### A search among films with (110) faces for a prescribed electron affinity

The question addressed here is which of 10 films with (110) faces has an electron affinity of 4.272 eV, within 0.070 eV. The electron affinity is calculated with PBEsol in GPAW, one candidate at a time.

The table below gives, for each candidate, the mean nearest-neighbour distance from earlier calculations.

```
candidate     crystal structure    film  mean nearest-neighbour distance (Å)
CdTe(110)           zinc blende  13.9 Å                               2.7681
Sn2SeS3(110)               Imm2  10.5 Å                               2.5471
CaTe(110)             rock salt   8.9 Å                               3.0520
InSb(110)           zinc blende  11.5 Å                               2.8032
AlAs(110)           zinc blende  10.1 Å                               2.4447
BN(110)             zinc blende   3.8 Å                               1.4823
TaBiO4(110)            I4_1/amd  10.5 Å                               1.9218
GaSb(110)           zinc blende  13.0 Å                               2.6382
ZnSiAs2(110)              I-42d   5.9 Å                               2.3530
MgSe(110)           zinc blende  10.5 Å                               2.5286
```

For films with (110) faces, earlier results indicate that the electron affinity is mostly smaller where the mean nearest-neighbour distance is larger. The choice of the next candidate follows this.

1. A first calculation for Sn2SeS3(110) yields 5.217 eV.
2. With the value too high, CaTe(110) is chosen next for its larger mean nearest-neighbour distance of 3.0520 Å. Its result is 2.902 eV.
3. A straight line through the last two results puts the target at a mean nearest-neighbour distance of about 2.7532 Å. Of the remaining candidates, CdTe(110) comes nearest (2.7681 Å), and it gives 4.018 eV.
4. A straight line through the last two results puts the target at a mean nearest-neighbour distance of about 2.7035 Å. GaSb(110) comes nearest among those left, at 2.6382 Å. It gives 4.106 eV.

The search ends here without a match. Taken together with the guiding rule, the results so far place the mean nearest-neighbour distance of the wanted crystal between 2.5471 Å and 2.6382 Å, yet none of the untried candidates falls in this interval. The closest result, obtained after four runs, was that of GaSb(110), at 4.106 eV.